At which strain along [111] under uniaxial stress does the maximum zone-centre phonon frequency without LO shift of LaAlO3 (cubic perovskite) equal 733.0 cm⁻¹, within 2.0 cm⁻¹? Calculations with LDA in VASP settle it. The search is limited to -4.5, -3, -1.5 and 0 %. Runs cannot be made at any other setting.

The search starts at 0 %. The result is 701.5 cm⁻¹. The first run used the setting at one end of the range. Its value was too low. Only settings on one side remain. The next run uses -1.5 %. It gives 717.6 cm⁻¹.

A linear estimate from the last two runs points to about -2.9 %. The closest setting that can be used is -3 %. The result there is 733.4 cm⁻¹. The result meets the target of 733.0 cm⁻¹ within the tolerance. The search stops after three runs.